The biaxial strain in the (100) plane at which GeSn3O8 (Immm) has a mean nearest-neighbour distance of 1.977 Å (tolerance 0.001 Å) is determined from a series of r2SCAN calculations with VASP 6.6.1. Calculations are available only at 0, +0.5, +1 and +1.5 %.

Starting at 0 %, the value obtained is 1.965 Å. It is known that stretching a crystal usually moves its atoms apart. As the value so far is too low, the search continued with +1 %. The result was 1.974 Å. A straight line through the last two results puts the target near +1.33 %. At +1.5 %, the nearest setting available, the value is 1.978 Å. This satisfies the tolerance for the target value 1.977 Å, and the search ends after three runs.